# Finding the biaxial strain in the (0001) plane that gives In2SeS (P-6m2) a chosen density

Let us ask at what biaxial strain in the (0001) plane the density of In2SeS (P-6m2) equals 4.930 g/cm³, allowing a tolerance of 0.010 g/cm³. The answer comes from calculations with SevenNet-l3i5+D3(BJ), made in SevenNet 0.13.0. For this question the available settings are -1, 0, +1 and +2 %, and the answer must be drawn from among them.

At 0 %, the starting point, the result is 5.034 g/cm³. It helps here to recall that stretching a crystal usually lowers its density. The value obtained so far is too high, so the next run uses +2 %, on the side this indicates, and yields 4.908 g/cm³. Between the results at 0 % and +2 % lies the target, so we calculate next at +1 %, which lies between them, and find 4.970 g/cm³. Between the results for +1 % and +2 %, which are neighbours among the available settings, lies the target of 4.930 g/cm³. Neither result falls within the tolerance, so no setting satisfies the search. The nearer is +2 %, giving 4.908 g/cm³, and a straight line between the two results would reach the target at about +1.6 %.